**Search over strain along [010] under uniaxial stress for a chosen density of LaLuO3 (Pnma)**

This section searches for the strain along [010] under uniaxial stress at which LaLuO3 (Pnma) has a density of 8.05 g/cm³, within 0.01 g/cm³. The runs use SevenNet-l3i5 in SevenNet 0.13.0. At present, the runs are limited to -3, -1.5, 0, +1.5 and +3 %.

First, at 0 %: 8.17 g/cm³. So far the result is too high, and stretching a crystal usually lowers its density. This points to +3 % as the next setting. It gives 8.05 g/cm³. This meets the target: at +3 % the value is 8.05 g/cm³, close enough to 8.05 g/cm³, after two runs in all.